Task: find which of 16 crystals of space group Pmn2_1 has a maximum zone-centre phonon frequency without LO shift of 348 cm⁻¹, within 20 cm⁻¹. Maximum zone-centre phonon frequency without LO shift calculated one candidate at a time with PET-OMat-S in UPET 0.3.1.

Known values of volume per atom from previous calculations, per candidate:

| candidate | volume per atom (Å³) |
|---|---|
| Co2TeC | 13.49 |
| CuAgAs2Te2 | 27.49 |
| Al2CoNi | 12.83 |
| NiMoSi2 | 12.78 |
| TiAl2Ni | 14.32 |
| CrFeBAs | 11.28 |
| CaPbH4 | 13.12 |
| ZrNiSiGe | 15.57 |
| TiFeB2 | 9.18 |
| ScVGe2 | 16.86 |
| NiRu5 | 13.36 |
| Hf2GaSi | 17.97 |
| Ni2SiGe | 12.87 |
| AlCoAgSb | 17.24 |
| PdIrSiGe | 15.53 |
| ZrTiGe2 | 17.67 |

Earlier results for crystals of space group Pmn2_1 show that a larger volume per atom mostly goes with a lower maximum zone-centre phonon frequency without LO shift. This guides the choice of candidates here. Began with Co2TeC, which gives 585 cm⁻¹. Above target. The next candidate, Hf2GaSi, has a larger volume per atom of 17.97 Å³ and returns 358 cm⁻¹. Accepted as the crystal looked for. Total: two runs.